Among 11 films that contain magnesium, the one with an ionisation energy of 3.4 eV, within 0.1 eV, is sought. The ionisation energy is calculated for one candidate at a time with PBE in the unnamed plane-wave code. The band gap of each candidate, known from earlier calculations, is listed in the following table.

| candidate | crystal structure | film | band gap (eV) |
|---|---|---|---|
| CaMgGe(110) | half-Heusler | 4.8 Å | 0.58 |
| MgBe3O4(11-20) | P3m1 | 5.7 Å | 4.10 |
| MgZnO2(11-20) | P3m1 | 8.2 Å | 2.10 |
| BaSr2MgO4(11-20) | – | 8 Å, Mg at the surface | 1.65 |
| Mg4SiGe(101) | P4/mmm | 7.2 Å | 0.62 |
| Mg2Hg2SeS3(11-20) | R3m | 4.2 Å | 2.39 |
| MgTe(10-10) | NiAs type | 18.3 Å | 1.15 |
| Mg3ZnO4(11-20) | R-3m | 6.0 Å | 1.44 |
| MgSiP2(110) | I-42d | 16.2 Å | 1.17 |
| Mg2TiSnO6(0001) | – | 9 Å, Sn at the surface | 2.06 |
| MgCd2O3(11-20) | P3m1 | 5.2 Å | 1.19 |

Among films that contain magnesium, earlier results indicate that the ionisation energy is mostly higher where the band gap is larger. This trend was used in selecting candidates. The search is started with Mg2TiSnO6(0001), which gives 5.7 eV. Since the value is too high, the search moves to a smaller band gap. For CaMgGe(110), with 0.58 eV, 3.3 eV is obtained. This is within the tolerance of the target, 3.4 eV, and this crystal is therefore identified as the one sought. The search ended after two runs.